Search over biaxial strain in the (001) plane for a chosen mean nearest-neighbour distance of HfTiSiGe (Pm)

At which biaxial strain in the (001) plane does the mean nearest-neighbour distance of HfTiSiGe (Pm) come to 2.5149 Å, within 0.0020 Å? The search answers this with PBEsol calculations in the unnamed plane-wave code. Calculations are available only at -3, -2, -1 and 0 %.

The search starts at 0 %. The result is 2.5448 Å.

A result that is too high calls for a change of setting. The change is chosen because stretching a crystal usually moves its atoms apart. −2 % is taken next. It yields 2.5137 Å. The tolerance is met. The search took two runs in total.